The task is to find the biaxial strain in the (001) plane at which K2Zn6O7 (P4_2/mnm) has a band gap of 1.395 eV, to within 0.004 eV. Calculations with r2SCAN, performed in VASP 6.6.1, provide the answer. Runs are available at -2.4, -1.6, -0.8 and 0 % and at no other settings.

We begin at 0 % and obtain 1.368 eV.

An extreme setting was tried first. Its result falls short of the target, which leaves settings on one side only. Next: -0.8 %, with 1.393 eV.

The result falls within the tolerance, and the search stops after two runs.